Picking out one of the films that contain molybdenum by its density of states near the Fermi level

We're looking among 10 films that contain molybdenum for one with a density of states near the Fermi level of 0.53 states/eV per atom, to within 0.02 states/eV per atom. We work through them one by one, using PBEsol in the unnamed code. The table below collects the mean nearest-neighbour distance of the candidates, as found in earlier calculations.

```
candidate        crystal structure                     film  mean nearest-neighbour distance (Å)
TaWMoP3(11-20)                P3m1                    9.7 Å                                2.419
Ti3Al2Mo5(010)                   –  12 Å, Al at the surface                                2.639
CoMo(101)                   P4/mmm                    8.5 Å                                2.501
VMo4Si2Ge(101)              I4/mcm                   10.8 Å                                2.515
NiPtMo(100)                   Imm2                    6.7 Å                                2.529
Ag2Mo9(111)                      –  10 Å, Ag at the surface                                2.624
MoAs2(010)                    C2/m                    6.6 Å                                2.533
W2Mo5B14(11-20)                  –   11 Å, W at the surface                                1.940
Mo5As4(110)                   I4/m                    6.8 Å                                2.536
TiMoN2(10-10)                P-3m1                    4.9 Å                                2.030
```

In films that contain molybdenum, the trend from earlier results is that the density of states near the Fermi level is mostly higher where the mean nearest-neighbour distance is larger. We'll let that guide the choice.

We begin with Mo5As4(110) and get a density of states near the Fermi level of 0.89 states/eV per atom. Since the result is above the target, we pick TiMoN2(10-10) with its smaller mean nearest-neighbour distance of 2.030 Å. That gives 0.52 states/eV per atom. So this is the crystal we were looking for.